YSc4N5 (I4/m): matching a target formation energy by varying the share of Sc replaced by Al

The question was at which share of Sc replaced by Al the formation energy of YSc4N5 (I4/m) reached -1.684 eV/atom, within 0.040 eV/atom. We answered it with SevenNet-0 calculations in SevenNet 0.13.0. The answer had to come from runs at 0, 25, 50, 75 and 100 %. Those were the only settings allowed.

First we tried 100 %. That gave -1.134 eV/atom.

The first run had used the setting at one end of the range. Its result was too high. Only settings on one side were left. The next was 50 %. It gave -1.489 eV/atom.

We drew a straight line through the last two results. It hit the target near 23 %. We ran the closest setting, 25 %, and got -1.676 eV/atom.

The target of -1.684 eV/atom was met at 25 %, with -1.676 eV/atom. That took three runs.